The biaxial strain in the (0001) plane is sought at which K2TaNbO6 (R3m) has a density of 5.64 g/cm³, to within 0.02 g/cm³. The density is calculated with PBE using Quantum ESPRESSO. Calculations are available only at the following settings: 0, +1.5, +3 and +4.5 %.

At +1.5 %, the first run yields 5.51 g/cm³. It is known that stretching a crystal usually lowers its density. As the value was too low, the search moved to 0 %, and the result was 5.63 g/cm³. This meets the target within the tolerance. In total, two runs were needed.